This section determines the pressure at which HfSnS4 (P-3m1) has a maximum zone-centre phonon frequency without LO shift of 355.49 cm⁻¹, within 0.40 cm⁻¹, using PBE+D3(BJ) in VASP 6.6.1. Calculations can only be run at 0, 0.5, 1 and 2 GPa.

The search begins at 2 GPa, which gives 364.09 cm⁻¹.
A value that is too high, from a first run at an extreme setting, leaves settings on one side only. Next in line was 0.5 GPa, which gave 357.93 cm⁻¹.
According to a straight line through the last two runs, about -0.09 GPa should meet the target. The run at 0 GPa, the closest setting, gives 355.71 cm⁻¹.
That is close enough to 355.49 cm⁻¹, so the search stops after three runs.